## A crystal with the wanted electron affinity among films that contain nitrogen

Task: among 14 films that contain nitrogen, locate one whose electron affinity lies within 0.080 eV of 2.670 eV. Each candidate gets its own LDA calculation in GPAW. We take structures that were relaxed beforehand with r2SCAN, not with the method of these calculations. Earlier calculations give the band gap for each candidate, listed in the table below.

\begin{tabular}{lrrr}
\hline
candidate & crystal structure & film & band gap (eV) \\
\hline
ZrBN2Cl(100) & I-4m2 & 7.8 Å & 2.29 \\
ScGaN2(11-20) & P3m1 & 6.7 Å & 1.95 \\
Ga2AsN(11-20) & R3m & 5.4 Å & 0.31 \\
Si3N4(0001) & P6\_3/m & 5.9 Å & 2.33 \\
GaBN2(11-20) & P3m1 & 7.2 Å & 2.04 \\
AlBN2(11-20) & P3m1 & 10.0 Å & 2.68 \\
Al2GaN3(11-20) & P-3m1 & 8.7 Å & 0.60 \\
Ga3AlN4(010) & Cm & 4.7 Å & 1.42 \\
AlB3P2N2(010) & Cm & 7.6 Å & 0.75 \\
AlGa2N3(100) & Cmc2\_1 & 14.2 Å & 2.38 \\
GaAlN2(11-20) & P3m1 & 6.3 Å & 2.26 \\
InN(10-10) & wurtzite & 9.2 Å & 0.32 \\
Al2PN(11-20) & R3m & 8.7 Å & 0.72 \\
AlGa2B3N6(010) & Cm & 4.3 Å & 0.58 \\
\hline
\end{tabular}

Earlier results for films that contain nitrogen show that those with a larger band gap mostly have a smaller electron affinity. This guides the choice of candidates.

The calculation for AlB3P2N2(010), our first pick, gives 4.333 eV.

That is too high, so we move to a crystal with a larger band gap: AlBN2(11-20), at 2.68 eV. It gives 2.660 eV.

That settles it. This crystal is the one sought, found after two runs.